Among 11 crystals that contain tin, we look for a minimum direct gap of 0.68 eV, within 0.07 eV. Calculations with LDA in FLEUR handle one candidate at a time. The atomic positions and cells come from an earlier relaxation with r2SCAN+D3(BJ).

The following table lists the known mean atomic mass of each candidate:

```json
[
  {"candidate": "SnO", "structure": "Pmn2_1", "mean atomic mass (u)": 67.35},
  {"candidate": "SnSe2", "structure": "CdI2 type", "mean atomic mass (u)": 92.22},
  {"candidate": "MgSnO2", "structure": "P4mm", "mean atomic mass (u)": 43.75},
  {"candidate": "SnSeS", "structure": "P3m1", "mean atomic mass (u)": 76.58},
  {"candidate": "SnSeS", "structure": "P2/m", "mean atomic mass (u)": 76.58},
  {"candidate": "GeSn3Se8", "structure": "P-3m1", "mean atomic mass (u)": 88.38},
  {"candidate": "GeSn2Se6", "structure": "P-31m", "mean atomic mass (u)": 87.10},
  {"candidate": "SnO", "structure": "Cmce", "mean atomic mass (u)": 67.35},
  {"candidate": "GeSnSe2S2", "structure": "Pm", "mean atomic mass (u)": 68.90},
  {"candidate": "ZnSnO2", "structure": "P4/nmm", "mean atomic mass (u)": 54.02},
  {"candidate": "Sn3Se4S2", "structure": "R3", "mean atomic mass (u)": 81.79}
]
```

In earlier results for crystals that contain tin, those with a higher mean atomic mass mostly had a smaller minimum direct gap. This rule shapes which candidate comes next.

1. The first candidate is Sn3Se4S2. Its minimum direct gap comes out at 0.86 eV.
2. This is above the target. A candidate with a higher mean atomic mass should help, and GeSn3Se8 has one, at 88.38 u. Its result is 0.33 eV.
3. By a linear estimate, the target sits at a mean atomic mass of about 84.03 u. The best match left is GeSn2Se6, whose mean atomic mass is 87.10 u. The calculation gives 0.63 eV.

GeSn2Se6 meets the target with 0.63 eV. That took three runs.